The target is a mean nearest-neighbour distance of 2.3025 Å for ZrHfCN (P4/mmm), within 0.0008 Å, and the variable to adjust is the pressure. Each run was a calculation with PET-MAD-S 1.6 in UPET 0.3.1. In practice, runs were possible at the following settings and no others: 0, 1.5, 3 and 4.5 GPa.

Starting at 0 GPa gives a value of 2.3083 Å.
It is known that pressure usually brings the atoms closer together. As the result up to this point was too high, this pointed towards 3 GPa, which gave 2.2979 Å.
A linear estimate based on the last two runs gives about 1.7 GPa. The nearest available setting is 1.5 GPa, and there the result is 2.3030 Å.
Since this is within the tolerance, the search stopped at this point, having taken three runs.